In this exercise, the strain along [1-100] under uniaxial stress is varied until the uniaxial stress of Zn3CdSe3S (R3m) lies within 0.200 GPa of 1.867 GPa. The uniaxial stress is calculated with Stillinger-Weber in LAMMPS 22 Jul 2025. The settings that can be run are -2, -1, +1 and +2 %, and nothing in between.

A first calculation at +1 % yields 0.925 GPa.

So far the result is too low, and it is known that more stretching needs more tensile stress. The search therefore continues with +2 % and obtains 1.815 GPa.

With this, the result is within the tolerance and we stop after two runs.